Search over strain along [001] under uniaxial stress for a target density of W3MoTe4Se4 (Pmm2)

The aim is to find the strain along [001] under uniaxial stress at which W3MoTe4Se4 (Pmm2) has a density of 9.18 g/cm³ to within 0.01 g/cm³. Each run is a PBE+D3(BJ) calculation in VASP. Only -1, 0, +1 and +2 % can be used as settings for the runs.

At −1 %, the first calculation yields 9.23 g/cm³. The search moves to +1 %, because the value is too high and stretching a crystal usually lowers its density. The result there is 9.12 g/cm³.

By a linear estimate, the target lies at about −0.1 %. The next run uses 0 %, the nearest available, and gives 9.18 g/cm³. With the result this close to 9.18 g/cm³, within the tolerance, no further runs are needed. The search took three runs.

Table of all runs in chronological order:

```
strain (%),density (g/cm³)
-1,9.23
1,9.12
0,9.18
```